# ZnBi2Te4 (single layer): film height as a function of biaxial strain in its plane

Calculations with PET-OMat-S, performed in UPET 0.3.1, were used to establish at which biaxial strain in its plane the film height of ZnBi2Te4 (single layer) came to 10.407 Å within a tolerance of 0.020 Å. Only the settings 0, +1.2, +2.4 and +3.6 % were accessible to the calculations.

Starting at +2.4 %, the calculation gave a value of 10.539 Å. This was higher than the target. A single result did not show in which direction to move, so the calculation was repeated at 0 %, which gave 10.761 Å. A straight line through the last two results reached the target at about +3.8 %. The nearest available setting was +3.6 %, which gave 10.416 Å. This value satisfied the tolerance set for the target, and the search finished after three runs in total.